**Search for a target Fermi velocity among crystals that contain niobium**

This search aims to identify, among 8 crystals that contain niobium, one whose Fermi velocity equals 4.42 ×10⁵ m/s within 0.20 ×10⁵ m/s. The Fermi velocity of each candidate is computed individually with vdW-DF-cx in SIESTA. The crystal structures had been relaxed with PBE beforehand.

The following table lists the candidates with their previously known mean atomic mass.

<table>
<tr><th>candidate</th><th>structure</th><th>mean atomic mass (u)</th></tr>
<tr><td>NbVAsP</td><td>Imm2</td><td>62.4</td></tr>
<tr><td>HfNbCN</td><td>R3m</td><td>74.4</td></tr>
<tr><td>NbN</td><td>NiAs type</td><td>53.5</td></tr>
<tr><td>TaNbB2</td><td>R-3m</td><td>73.9</td></tr>
<tr><td>NbVN2</td><td>P3m1</td><td>43.0</td></tr>
<tr><td>ScNbVMo</td><td>Pm</td><td>71.2</td></tr>
<tr><td>TaNbC2</td><td>R-3m</td><td>74.5</td></tr>
<tr><td>TaNbTeC</td><td>Imm2</td><td>103.4</td></tr>
</table>

In earlier results for crystals that contain niobium, the Fermi velocities and mean atomic masses mostly rise together: a higher mean atomic mass goes with a higher Fermi velocity. The search draws on this. The search starts with TaNbC2, for which the calculation gives 7.47 ×10⁵ m/s. Since the value exceeds the target, the next candidate should have a lower mean atomic mass. The calculation for NbVN2, whose mean atomic mass is 43.0 u, gives 2.67 ×10⁵ m/s. A straight line through the last two results puts the target at a mean atomic mass of about 54.5 u. Of the remaining candidates, NbN comes closest (53.5 u), and it gives 4.53 ×10⁵ m/s. This lies within the tolerance, and the crystal is accordingly the one being looked for.